The share of Ga replaced by Al at which Ga2CdSe4 (I-4) reaches a target band gap

The question here is which share of Ga replaced by Al gives Ga2CdSe4 (I-4) a band gap of 2.022 eV, within 0.040 eV. We calculate the band gap with TPSS, using VASP 6.6.1. For the geometry, we rely on a prior relaxation with r2SCAN. Only the settings 0, 25, 50, 75 and 100 % are open to us for calculations.

At 0 %, our first run yields 1.613 eV.
I start at one end of the range, and the result falls short. This leaves settings on one side only. With 50 %, the value becomes 1.838 eV.
Drawing a straight line through the last two results, we place the target at about 91 %. At 100 %, the nearest setting we can use, the result is 2.329 eV.
We fit a straight line to the last two runs and find the target at roughly 69 %. Running at 75 %, the nearest available setting, gives 2.017 eV.
This meets the target of 2.022 eV within the tolerance, and the search finishes after four runs.

To keep track of the steps, the table below sets out every run in the order in which it happens.

| share replaced (%) | band gap (eV) |
|---|---|
| 0 | 1.613 |
| 50 | 1.838 |
| 100 | 2.329 |
| 75 | 2.017 |